Our aim is a crystal with an ionisation energy of 5.938 eV, within 0.100 eV, among 14 films with (001) faces. We calculate candidates one after the other with PBEsol in Quantum ESPRESSO. Earlier calculations give the mean nearest-neighbour distance for each candidate, as the table lists.

| candidate | crystal structure | film | mean nearest-neighbour distance (Å) |
|---|---|---|---|
| HfSO(001) | P2_13 | 11.3 Å | 2.164 |
| GeSnO4(001) | P-42_1m | 12.2 Å | 1.933 |
| BaSiN2(001) | Cmce | 7.6 Å | 1.938 |
| LaTaO4(001) | P2_1/c | 11.5 Å | 1.989 |
| Cu2S(001) | P4_32_12 | 13.0 Å | 2.226 |
| PbSe(001) | rock salt | 15.3 Å | 2.933 |
| GeO2(001) | P4_12_12 | 12.6 Å | 1.732 |
| LaScO3(001) | Pnma | 11.3 Å | 2.114 |
| LiCl(001) | rock salt | 7.6 Å | 2.477 |
| Si3GeO8(001) | Immm | 9.1 Å | 1.754 |
| TiO2(001) | C2/m | 18.8 Å | 1.850 |
| Ta2O5(001) | C2/c | 13.4 Å | 1.880 |
| BiSeCl(001) | Pnma | 15.0 Å | 2.810 |
| SrZnO2(001) | Pnma | 5.6 Å | 2.004 |

The choice follows a trend from earlier results for films with (001) faces: where the mean nearest-neighbour distance is larger, the ionisation energy is mostly lower.

The first candidate is SrZnO2(001), and its ionisation energy comes out at 5.497 eV.

The last value lies below the target, so the next candidate needs a smaller mean nearest-neighbour distance. We choose Ta2O5(001) (1.880 Å), which gives 8.443 eV.

The linear estimate through the last two points is a mean nearest-neighbour distance of 1.985 Å. The nearest candidate still open is LaTaO4(001), with 1.989 Å. The result is 5.687 eV.

A linear estimate from the last two results suggests a mean nearest-neighbour distance of roughly 1.979 Å. The closest remaining candidate is BaSiN2(001), with 1.938 Å, whose calculation yielded 3.188 eV.

BaSiN2(001) does not follow the rule of thumb: its result moves away from the target. Other factors besides mean nearest-neighbour distance play a part, and we keep searching. We are below the target and move to a smaller mean nearest-neighbour distance: GeSnO4(001), at 1.933 Å, yields 5.893 eV.

With this result the crystal matches 5.938 eV, and the search stops after five runs.